Searching over biaxial strain in the (001) plane for a target mean nearest-neighbour distance in Si2Ge3Sn (I-4m2)

The task is to find the biaxial strain in the (001) plane at which Si2Ge3Sn (I-4m2) has a mean nearest-neighbour distance of 2.489 Å. A result within 0.002 Å counts. We use PET-OMat-S in UPET 0.3.1. Our choice is limited to -1.5, -0.75, 0, +0.75 and +1.5 %. Any other setting is outside what we can compute.

Run one, at 0 %, gives 2.482 Å. Physics tells us that stretching a crystal usually moves its atoms apart. The value is too low, so we step to +0.75 %. The result is 2.490 Å. This is within the tolerance, and the search ends. In total we made two runs. If we interpolate between runs, the exact value of 2.489 Å falls at about +0.656 %.